Among 13 films that contain fluorine, the aim was to find one with an ionisation energy of 7.5 eV within 0.2 eV. The ionisation energy was calculated for one candidate at a time with HSE06@PBE in GPAW 26.7.0. Before the properties were calculated, each structure had been relaxed at the PBEsol level. Previously calculated values of the band gap for the candidates are summarised below.

| candidate | crystal structure | film | band gap (eV) |
|---|---|---|---|
| Na2HF(110) | P4/mmm | 9.4 Å | 4.5 |
| ZnF2(110) | rutile | 6.7 Å | 5.8 |
| HfNF(110) | half-Heusler | 16.3 Å | 4.3 |
| PbBrF(100) | P4/nmm | 4.1 Å | 4.4 |
| SrF2(110) | fluorite | 8.2 Å | 7.6 |
| CaPbF4(010) | P2_1/m | 3.8 Å | 6.5 |
| SrCdSbF(100) | P4/nmm | 8.9 Å | 1.0 |
| AgHF2(11-20) | R-3m | 5.5 Å | 4.0 |
| KYF4(11-20) | R-3m | 5.9 Å | 8.4 |
| KLuF4(11-20) | R-3m | 3.9 Å | 8.8 |
| RbLiF2(001) | C2/c | 3.9 Å | 7.0 |
| Li2PtF6(001) | P4_2/mnm | 9.2 Å | 4.7 |
| KNaF2(11-20) | R-3m | 3.5 Å | 7.0 |

Earlier results for films that contain fluorine showed that those with a larger band gap mostly had a higher ionisation energy. This guided the choice of candidates.

The search began with SrCdSbF(100), which gave 3.3 eV. Since the value fell short of the target, the next candidate had a larger band gap. This was ZnF2(110) (5.8 eV), which gave 10.5 eV. From the last two results, a straight line indicated a band gap of about 3.8 eV. Of the crystals not yet calculated, AgHF2(11-20) (4.0 eV) was closest and gave 7.5 eV. This matched the target of 7.5 eV within the tolerance, so this crystal was the one being looked for.